# Bulk modulus of crystals of four elements: locating a target value

Search among 13 crystals of four elements for a bulk modulus of 26.8 GPa, within 3.0 GPa. Each candidate is calculated separately with PBEsol, using CP2K. For each candidate, the volume per atom is already available from previous calculations:

```
candidate	structure	volume per atom (Å³)
Ca6SiSnN2	Fm-3m	22.454
La2NbCrGe6	P-3m1	19.777
Cs2InAgBr6	Fm-3m	33.181
BaSr3Sb2O	I4mm	31.920
Zr2TaNbN4	P-6m2	11.049
GePbTeS	R3m	26.870
GePbTeSe	P4/mmm	28.823
SrCa2AsBr3	P4/mmm	30.858
BaPd2SbP	P4mm	23.102
InTlSeS	R3m	25.121
CdPbTeSe	R3m	28.527
SiGeSe2S2	C2	24.599
CdGeSbN	P3m1	22.343
```

In earlier results for crystals of four elements, the volume per atom and the bulk modulus mostly move in opposite directions: a larger volume per atom, a lower bulk modulus. This trend guides the search among the candidates.

First candidate: GePbTeSe, with 50.0 GPa.

Too high, so a larger volume per atom is chosen: SrCa2AsBr3, at 30.858 Å³. Result: 35.0 GPa.

Linear estimate: volume per atom about 31.970 Å³. Nearest remaining candidate: BaSr3Sb2O, 31.920 Å³. Result: 38.4 GPa.

BaSr3Sb2O breaks the rule of thumb: its result is further from the target. Other factors than the volume per atom matter here. The search continues. To lower the result, Cs2InAgBr6 is taken next, with a larger volume per atom of 33.181 Å³. It gives 28.1 GPa.

The tolerance is met, and the search ends with this crystal.